Target: a refractive index of 2.032, within 0.020. Candidates: 12 crystals that contain oxygen. Method: r2SCAN in the unnamed code, one candidate per run.

The table lists the minimum direct gap of each candidate, taken from earlier calculations.

\begin{tabular}{lr}
\hline
candidate & minimum direct gap (eV) \\
\hline
Sr3Ta2O8 (R-3m) & 4.9 \\
SnO2 (rutile) & 1.8 \\
Ba2TiSiO6 (Fm-3m) & 2.6 \\
SrO (P6\_3/mmc) & 3.0 \\
BaBiAsO6 (P312) & 2.3 \\
ThSiO4 (I4\_1/amd) & 5.7 \\
YHO2 (Pmn2\_1) & 5.6 \\
YAuO2 (R-3m) & 3.0 \\
LiBiO3 (R-3) & 1.9 \\
TaNbBi2O8 (P2) & 2.7 \\
MgO (rock salt) & 5.7 \\
MgTiO3 (R3c) & 4.1 \\
\hline
\end{tabular}

Earlier results for crystals that contain oxygen show that a larger minimum direct gap mostly goes with a lower refractive index. This guides the choice. The first candidate is YHO2. Its refractive index comes out at 1.841. Below the target, the search moves to a smaller minimum direct gap and takes Sr3Ta2O8 (4.9 eV). This gives 1.826. The result for Sr3Ta2O8 moved away from the target, against the rule of thumb. So minimum direct gap is not all that counts. The search goes on. Since the value is too low, we try SrO. Its minimum direct gap of 3.0 eV is smaller. The result is 1.776. SrO breaks the rule of thumb. Its result lies further from the target. Other factors besides minimum direct gap matter. The search continues. Since the value is too low, we try SnO2. Its minimum direct gap of 1.8 eV is smaller. The result is 2.029. It meets the target within the tolerance. The search ends after four runs.